We want to find the pressure at which BaSi2 (P-3m1) has a lattice parameter a of 3.99 Å, give or take 0.01 Å. To find it, we run PBEsol calculations in GPAW. The available settings are limited to 0, 1, 2 and 4 GPa.

The first calculation is done at 0 GPa. It comes out at 4.05 Å. Our current value is too high, and pressure usually shortens the lattice parameters. The search therefore moves to 1 GPa, which gives 4.03 Å. The last step went the right way but not far enough, so we go on to 2 GPa. It gives 4.02 Å. Drawing a straight line through the last two results, we expect the target near 5.0 GPa. We take the closest available setting, 4 GPa, and get 3.99 Å. This lies within the tolerance around the target of 3.99 Å, and the search stops after four runs.